At which pressure does the lattice parameter c of YCoIr4 (Cmmm) reach 4.200 Å, within 0.002 Å? We answer this with PBEsol calculations in CP2K 2026.2. The available settings are 0, 2.5, 5 and 10 GPa. No other settings can be run.

First run: 0 GPa, giving 4.203 Å.

The value so far is too high. Since pressure usually shortens the lattice parameters, the next setting is 2.5 GPa. It gives 4.195 Å. No available setting meets the target. The results for the neighbouring settings 0 GPa and 2.5 GPa bracket 4.200 Å, but both lie outside the tolerance. 0 GPa comes closest, at 4.203 Å. Between the two, a straight line gives about 0.9 GPa.